# Tuning the band gap of Ga2O3 (R-3c) by strain along [11-20] under uniaxial stress

We search for the strain along [11-20] under uniaxial stress that brings the band gap of Ga2O3 (R-3c) to 4.46 eV. The tolerance is 0.01 eV. All runs use HSE06@PBE in GPAW. Structure relaxation was done separately, with PBEsol. The runs are limited to -2.4, -1.2, 0, +1.2 and +2.4 %.

The first run, at -2.4 %, gives 4.49 eV. The first run at an extreme setting gave a value that was too high. This leaves settings on one side only. We therefore try 0 %. The result is 4.41 eV. Drawing a straight line through the last two results gives about -1.5 %. The nearest setting we can use is -1.2 %. There the value is 4.45 eV. The tolerance is met, so the search ends. It took three runs in total.